Task: find the pressure at which the density of CdZnS2 (P-4m2) reaches 4.594 g/cm³, within 0.006 g/cm³. Calculations with Stillinger-Weber in LAMMPS answer this. Permitted settings for the runs are 0, 0.5, 1 and 2 GPa. Intermediate values are not available.

Starting at 0 GPa gives 4.533 g/cm³.
The current value is too low, and pressure raises the density. The search therefore moves to 1 GPa. The result there is 4.592 g/cm³.
That meets the target within the tolerance. The search stops here after two runs.